**Finding the pressure at which LaTiNO2 (Pmma) reaches a target minimum direct gap**

Question: at which pressure does the minimum direct gap of LaTiNO2 (Pmma) reach 0.82 eV, within 0.01 eV? Calculations with PBE in VASP answer it. Runs are possible only at 0, 5, 10 and 15 GPa.

Starting at 10 GPa, the calculation returns 0.76 eV. The value lies below the target, and a single point gives no direction. We therefore try 5 GPa and get 0.80 eV.

The change points the right way but falls short. We continue to 0 GPa and get 0.85 eV. No setting reaches 0.82 eV within the tolerance. 0 GPa and 5 GPa are neighbours, and their results bracket the target, but neither lies within the tolerance. The closest is 5 GPa, with 0.80 eV. A straight line between the two results reaches 0.82 eV at about 3.0 GPa.